**Setting strain along [11-20] under uniaxial stress to reach a given density in Mn5Si3 (P6_3/mcm)**

At which strain along [11-20] under uniaxial stress does Mn5Si3 (P6_3/mcm) have a density of 7.111 g/cm³, within 0.005 g/cm³? To be answered by LDA calculations in CP2K 2026.2. Runs are available only at -1, 0, +1 and +2 %.

First run at +2 % gives 7.003 g/cm³. +1 % was chosen next because stretching a crystal usually lowers its density and the value so far is too low. It gives 7.039 g/cm³. A line through the last two results gives about -1.0 %. Nearest setting is -1 %, result 7.109 g/cm³. That meets the tolerance. No further runs needed.